# Screening crystals that contain indium for a desired shear modulus

The aim is to find, among 12 crystals that contain indium, one with a shear modulus of 64.32 GPa within 3.00 GPa. Candidates are calculated one at a time with PET-OMat-S in UPET 0.3.1. For each candidate, previous calculations provide the volume per atom, as shown below.

| candidate | structure | volume per atom (Å³) |
|---|---|---|
| InCu2Ag | P-3m1 | 16.58 |
| Sc2Ga3InN6 | P31m | 13.46 |
| In7As2P5 | Imm2 | 27.32 |
| ScAlInN3 | C2/m | 11.01 |
| AlIn6Sb3As4 | R3m | 31.66 |
| InSnBi | I4mm | 29.51 |
| Ga2In2BiP3 | Cm | 26.37 |
| GaInCd4Ag2Se8 | Amm2 | 28.63 |
| ScAlGa2In2N6 | Cm | 13.40 |
| AlInTe3 | P6_3/mmc | 32.48 |
| AlIn5As6 | Pmm2 | 28.51 |
| YIn5N6 | C2/m | 13.35 |

The choice is guided by earlier results for crystals that contain indium: in these, a larger volume per atom mostly accompanies a lower shear modulus.

1. The calculation for AlInTe3, the first candidate, gives a shear modulus of 6.15 GPa.
2. This is too low, so a crystal with a smaller volume per atom is taken next: Sc2Ga3InN6, whose volume per atom is 13.46 Å³. It gives 62.45 GPa.

This matches the target of 64.32 GPa within the tolerance, so the search is complete.